# Finding the biaxial strain in the (0001) plane that gives ZnS (wurtzite) its wanted volume per atom

For ZnS (wurtzite), we search for the biaxial strain in the (0001) plane that brings the volume per atom to 18.85 Å³, within 0.03 Å³. Each run uses LDA in VASP. The available runs use 0, +0.75, +1.5 and +2.25 %, and nothing lies in between.

The first run, at 0 %, gives 18.67 Å³.

At this point the value is too low. The next run uses +0.75 %, because stretching a crystal usually gives it more volume, and it gives 18.86 Å³. That is close enough to the target of 18.85 Å³, and the search ends here.